The question is which of 11 crystals that contain sodium has a bulk modulus of 43 GPa, to within 5 GPa. The bulk modulus is calculated for one candidate at a time with Quantum ESPRESSO 7.5 at the PBE level. Previous calculations provide the formation energy for all of the candidates. These values are given below.

| candidate | formation energy (eV/atom) |
|---|---|
| NaLi3H4 (Pm-3m) | −0.3104 |
| Na2NiF6 (Fm-3m) | −2.1023 |
| NaNbO2 (P6_3/mmc) | −2.2285 |
| KNaH2S2 (Pm) | −0.7143 |
| NaNbS2 (P6_3/mmc) | −1.2467 |
| Na2NbSbO6 (Fm-3m) | −1.9668 |
| NaLiNb2O4 (P-3m1) | −2.2980 |
| NaLaO2 (I4_1/amd) | −2.6614 |
| NaBeAs (half-Heusler) | −0.0869 |
| Na2O (antifluorite) | −1.1879 |
| NaLi3H4 (Pmmm) | −0.3257 |

Among crystals that contain sodium, a higher formation energy has generally gone together with a lower bulk modulus in earlier results. The search makes use of this.

We begin with NaNbO2, which gives 148 GPa. As the result exceeds the target, the next candidate should have a higher formation energy. NaLi3H4 (Pmmm), with −0.3257 eV/atom, yields 32 GPa. The value lies below the target, and KNaH2S2, whose formation energy of −0.7143 eV/atom is lower, is tried next. The result is 11 GPa. Contrary to the rule of thumb, KNaH2S2 has moved away from the target, and so the formation energy cannot be the only factor. We carry on with the remaining candidates. Being too low, the result points towards a lower formation energy. The choice falls on NaNbS2 (−1.2467 eV/atom), which gives 77 GPa. Of the candidates not yet calculated, Na2O, with a formation energy of −1.1879 eV/atom, lies nearest to the linear estimate of −0.9724 eV/atom. It gives 46 GPa. This is the crystal that was looked for, and no further candidates need be examined.